## Pressure as a handle on the mean nearest-neighbour distance of K2NaAsCl6 (Fm-3m)

So, for K2NaAsCl6 (Fm-3m), we're looking for the pressure where the mean nearest-neighbour distance comes out at 2.7381 Å, within 0.0040 Å. Each run is a PBE calculation in SIESTA. Our options for the calculation are 0, 1, 2 and 4 GPa. Any answer has to be one of these.

At 0 GPa, the first calculation comes out at 2.7633 Å. With the value too high, and given that pressure usually brings the atoms closer together, the next setting to try is 1 GPa. It gives 2.7376 Å. That is within the tolerance, so we stop. If we interpolate between the runs, we'd hit exactly 2.7381 Å at roughly 0.98 GPa.